At which biaxial strain in the (0001) plane does the density of Al2O3 (R-3c) reach 3.99 g/cm³, within 0.01 g/cm³? This is answered by calculations with PBEsol in Quantum ESPRESSO. Calculations are available only at the following settings: -0.8, 0, +0.8 and +1.6 %.

At 0 %, the starting point, the result is 3.94 g/cm³.

The value so far is too low. Since stretching a crystal usually lowers its density, the next setting is -0.8 %, which gives 3.99 g/cm³. The target is reached within the tolerance after two runs, and the search ends here.